Cs3Rb2KBr3Cl3 (Cmm2): biaxial strain in the (010) plane required for a target minimum direct gap

At what biaxial strain in the (010) plane does the minimum direct gap of Cs3Rb2KBr3Cl3 (Cmm2) come to 4.23 eV, within 0.01 eV? This is settled by calculations with PBE in VASP 6.6.1. No settings other than 0, +1.2, +2.4 and +3.6 % were accessible to the calculations.

A first calculation at 0 % gives 4.31 eV. The value from the first run, made at an extreme setting, exceeds the target. With the search thus confined to one side, +2.4 % follows and gives 4.14 eV. A linear estimate from the last two runs puts the target near +1.1 %. The closest setting available is +1.2 %, which gives 4.23 eV. The result meets the target of 4.23 eV within the tolerance, so the search stops here.

Each run described above appears in the table below, in the order carried out.

```
strain (%)	minimum direct gap (eV)
0	4.31
2.4	4.14
1.2	4.23
```